Finding the pressure that gives PdTe2 (CdI2 type) the right mean nearest-neighbour distance

This search looks for the pressure that brings the mean nearest-neighbour distance of PdTe2 (CdI2 type) to 2.688 Å, to within 0.001 Å, using PBEsol in GPAW. Runs are available at 0, 1, 2 and 3 GPa and at no other settings.

Starting at 2 GPa, the calculation returns 2.681 Å. So far the result is too low. Physics offers a guide here: pressure usually brings the atoms closer together. Following that hint, the next run uses 1 GPa and yields 2.687 Å. That falls inside the tolerance, which brings the search to a close.